Which of 14 crystals that contain carbon has a mean nearest-neighbour distance of 2.07 Å, to within 0.02 Å? To answer this, the mean nearest-neighbour distance is calculated for one candidate at a time, with PBEsol in GPAW.

The table below gives the mean atomic mass of each candidate, which is known in advance.

| candidate | structure | mean atomic mass (u) |
|---|---|---|
| ZrHf2C2N | P3m1 | 81.0 |
| Mn3ZnC | Pm-3m | 48.4 |
| Na2Sr2CS | P-6 | 44.2 |
| TaVSiC | R3m | 68.0 |
| Si4SnC3 | Pm | 33.4 |
| TaWMo2C4 | P-6m2 | 75.6 |
| HfTiC2 | P-6m2 | 62.6 |
| ZrHfCN | P3m1 | 73.9 |
| Si2Ge3Pb2C | Pm | 87.6 |
| Si5SnC6 | P31m | 27.6 |
| HfV2SiC4 | P3m1 | 44.6 |
| TaSi3Ge3C | Cm | 61.9 |
| ZrTaWC3 | P-3m1 | 82.0 |
| Hf2InC | P6_3/mmc | 121.0 |

Within crystals that contain carbon, earlier calculations suggest that a higher mean atomic mass usually comes with a larger mean nearest-neighbour distance. That tendency guides which candidate is tried next.

We start with HfTiC2. Its mean nearest-neighbour distance is 2.17 Å. The result is above the target. We therefore move to a lower mean atomic mass and take Mn3ZnC (48.4 u), which gives 2.05 Å. The result fits the target, so this is the crystal in question. In all, two runs were made.